Among 10 crystals of two elements, one with a density of 7.47 g/cm³, within 0.10 g/cm³, is sought. Calculations use rev-vdW-DF2 in Quantum ESPRESSO, for one candidate at a time. Each candidate is listed below with its known mean atomic mass.

<table>
<tr><th>candidate</th><th>structure</th><th>mean atomic mass (u)</th></tr>
<tr><td>AsS</td><td>C2/c</td><td>53</td></tr>
<tr><td>BeS</td><td>wurtzite</td><td>21</td></tr>
<tr><td>MgI2</td><td>CdI2 type</td><td>93</td></tr>
<tr><td>GeH</td><td>P-3m1</td><td>37</td></tr>
<tr><td>YIn3</td><td>Cu3Au type</td><td>108</td></tr>
<tr><td>NiO2</td><td>P-3m1</td><td>30</td></tr>
<tr><td>HfBr4</td><td>P-43m</td><td>100</td></tr>
<tr><td>GeTe</td><td>R3m</td><td>100</td></tr>
<tr><td>GaP</td><td>P6_3/mmc</td><td>50</td></tr>
<tr><td>BeS</td><td>NiAs type</td><td>21</td></tr>
</table>

Among crystals of two elements, earlier results link a higher mean atomic mass to a higher density in most cases. This guides the search.

1. For GeH, the first candidate, the density is 3.50 g/cm³.
2. Too low. The next candidate should have a higher mean atomic mass. YIn3, at 108 u, gives 7.42 g/cm³.

This is the crystal that was looked for. The search took two runs.